Screening crystals of three elements for a target band gap

Which of 10 crystals of three elements has a band gap of 0.6 eV, within 0.1 eV? The band gap is calculated for one candidate at a time with PBE in GPAW. Earlier calculations provide the formation energy for every candidate, as given in the following table.

```json
[
  {"candidate": "AlNi2Mo (Heusler)", "formation energy (eV/atom)": -0.1987},
  {"candidate": "Li2AlAg (Heusler)", "formation energy (eV/atom)": -0.1591},
  {"candidate": "TiGeO3 (P4mm)", "formation energy (eV/atom)": -2.1692},
  {"candidate": "Ga4SeS5 (P1)", "formation energy (eV/atom)": -0.6510},
  {"candidate": "In2CdSe4 (Ama2)", "formation energy (eV/atom)": -0.5713},
  {"candidate": "CrMoB8 (C2/m)", "formation energy (eV/atom)": -0.2213},
  {"candidate": "CrFeB8 (C2/m)", "formation energy (eV/atom)": -0.2254},
  {"candidate": "CsNaCl2 (R-3m)", "formation energy (eV/atom)": -1.8730},
  {"candidate": "InCuSn (P3m1)", "formation energy (eV/atom)": 0.0914},
  {"candidate": "KAgBr2 (P-3m1)", "formation energy (eV/atom)": -1.0744}
]
```

Previous calculations on crystals of three elements show that a smaller band gap is mostly found together with a higher formation energy. The next candidate is chosen with this in mind.

For the first candidate, InCuSn, the band gap comes out as 0.0 eV.

The result is too low, so a crystal with a lower formation energy is taken next: CrMoB8, with a formation energy of −0.2213 eV/atom. It gives 0.0 eV.

The value lies below the target. Moving to a lower formation energy, the next choice is In2CdSe4 (formation energy: −0.5713 eV/atom), with the result 0.5 eV.

This crystal therefore meets the requirement, and the search concludes after three runs.